K2CuSb (Cmcm): finding the biaxial strain in the (001) plane that gives the wanted effective electron mass

Goal for K2CuSb (Cmcm): find the biaxial strain in the (001) plane that gives an effective electron mass of 0.422 mₑ, to within 0.003 mₑ. Runs are done in VASP at the PBE level. Runs can be done only at -2, -1, 0, +1 and +2 %.

Beginning with +1 %, the value comes out at 0.306 mₑ. The value is below the target. To learn the direction, +2 % is tried next and gives 0.240 mₑ. The last two runs, joined by a straight line, put the target near -0.8 %. Next is -1 %, the nearest available, with 0.428 mₑ. Since the target falls between -1 % and +1 %, the next run is at 0 %, between them: 0.421 mₑ. Close enough to 0.422 mₑ. Stopped after four runs.